Searching crystals that contain indium for a target formation energy

The task is to find, among 10 crystals that contain indium, one with a formation energy of -0.4180 eV/atom (within 0.0500 eV/atom). Candidates are calculated one by one using r2SCAN in VASP. For reference, the table below gives the mean nearest-neighbour distance of the candidates, taken from earlier calculations.

```
candidate              mean nearest-neighbour distance (Å)
AlIn2BP4 (Cm)                                       2.2296
YAlIn2N4 (Pmm2)                                     2.2251
InNiSn (half-Heusler)                               2.6712
InSnO4 (I-4m2)                                      2.0625
In3Cu (P6_3/mmc)                                    2.8215
Ga2InAs3 (P3m1)                                     2.4795
Sc3InN (Pm-3m)                                      2.4166
GaIn3N4 (R3m)                                       2.0783
ScInP2 (P4/mmm)                                     2.6940
InCu2Au2Sb (I4mm)                                   2.6970
```

Among crystals that contain indium, a larger mean nearest-neighbour distance has mostly gone with a higher formation energy in earlier results. That guides the choice here.

1. We start with InNiSn and get -0.2070 eV/atom.
2. Since the result is too high, we turn to Ga2InAs3, which has a smaller mean nearest-neighbour distance (2.4795 Å). It gives -0.4075 eV/atom.

This is the crystal we were looking for, so the search stops here.